I search 12 crystals of space group P3m1 that contain carbon for a density of 10.560 g/cm³, within 0.400 g/cm³. Each candidate gets its own RPBE calculation in VASP 6.6.1. I start from the known mean atomic mass of the candidates, listed here.

```
candidate,mean atomic mass (u)
TaNbC,95
HfV5CN5,43
TiTaC,80
Ta3VC2,103
Ta3WC2,125
HfSiC2,58
Ta3MoC2,110
TiSiC2,25
ZrSiC2,36
Si3Sn2C3,45
TaWC,126
TaVC,81
```

I let earlier results for crystals of space group P3m1 that contain carbon guide the choice. In those, the density is mostly higher where the mean atomic mass is higher.

My first calculation is for Ta3VC2 and gives 12.690 g/cm³. The value is too high. Next is TaVC, with a lower mean atomic mass of 81 u, and it gives 10.598 g/cm³. It falls within the tolerance, so this crystal is the one, found after two runs.